Thickness of a film with (010) faces as a means of setting the minimum direct gap of MgZn3SeS3 (Cm)

We seek the thickness of a film with (010) faces at which the minimum direct gap of MgZn3SeS3 (Cm) equals 3.4 eV to within 0.1 eV. The calculations use TPSS as implemented in VASP 6.6.1. Prior to these calculations, the structures were relaxed with PBEsol. Runs are limited to 3.9, 5.8, 7.8 and 9.7 Å, and no intermediate settings are available.

A first calculation is made at 9.7 Å and gives 2.8 eV. A value that is too low at the outermost setting leaves only one direction for the search. The next run therefore used 7.8 Å, and the value obtained was 2.9 eV. The last step went the right way but not far enough, so the next run is at 5.8 Å, further on. It gives 3.0 eV. Since the last step moved toward the target but fell short, the next setting is 3.9 Å, further along. The result is 3.4 eV. The result is within the tolerance of the target value, so no further runs are needed.